## Finding the right biaxial strain in the (0001) plane for a chosen volume per atom in GaSe (R3m)

The goal is a volume per atom of 24.794 Å³ for GaSe (R3m), give or take 0.050 Å³. The question is what biaxial strain in the (0001) plane gets there. We use PBE+D3(BJ) calculations in the unnamed plane-wave code to find out. Runs were possible at a fixed set of settings only. These were 0, +1, +2 and +3 %.

A first calculation at 0 % gives 24.442 Å³.
The current value is too low. Here the physics helps, since stretching a crystal usually gives it more volume. The next setting is therefore +1 %. It gives 24.773 Å³.
The target is reached, and the search ends after two runs.